**Looking through chlorine-doped crystals that contain tellurium for a suitable change in volume per atom**

Using VASP with rev-vdW-DF2, the change in volume per atom is calculated for one candidate at a time, to find which of 11 chlorine-doped crystals that contain tellurium has a value of -1.23 %, within 0.10 %.

The table below lists the distance to the site's neighbours of each candidate, taken from earlier calculations.

```
candidate    crystal structure                      defect  mean distance to neighbours (Å)
Mo2Te3Se                 P-6m2  Cl-doped, cell of 36 atoms                            2.559
WMoTe4                   P-6m2  Cl-doped, cell of 24 atoms                            2.486
W2Te3S                    P3m1  Cl-doped, cell of 24 atoms                            2.560
Ge2Sb2Te5                P-3m1  Cl-doped, cell of 36 atoms                            3.042
W2Mo2Te5Se3               P3m1  Cl-doped, cell of 36 atoms                            2.488
W2TeS3                    P3m1  Cl-doped, cell of 24 atoms                            2.550
PdPtTe2S2                   Pm  Cl-doped, cell of 24 atoms                            2.656
W2Mo2Te3Se5               P3m1  Cl-doped, cell of 36 atoms                            2.556
MoTe2                 P6_3/mmc  Cl-doped, cell of 24 atoms                            2.485
MoTeSe                   P-6m2  Cl-doped, cell of 24 atoms                            2.544
Sn2TeS3                   P3m1  Cl-doped, cell of 24 atoms                            2.811
```

Among chlorine-doped crystals that contain tellurium, a larger distance to the site's neighbours has mostly been found together with a larger change in volume per atom in earlier results, so this helped decide which candidate to try next.

For the first candidate, Cl-doped Sn2TeS3, the calculated change in volume per atom is 1.43 %.

The result lies above the target, so Cl-doped MoTe2 is tried next, as its distance to the site's neighbours is smaller (2.485 Å). It gives -1.25 %.

This is within the tolerance of the target, so this crystal is the one that was looked for.